The task was to find the share of Ge replaced by Sn that brought the mean nearest-neighbour distance of Si5Ge3 (Amm2) to 2.4452 Å, within 0.0050 Å. Each run was an LDA calculation done in CP2K. We restricted ourselves to 0, 33.3, 66.7 and 100 %, because no calculations could be carried out at any other setting.

The first run, at 33.3 %, gave 2.3743 Å. We were below the target and did not yet know the direction, so we tested 0 %. The result was 2.3520 Å. The value moved in the wrong direction, so the next run was on the other side, at 100 %. It gave 2.4427 Å. Since this was close enough to the target of 2.4452 Å, no further runs were needed.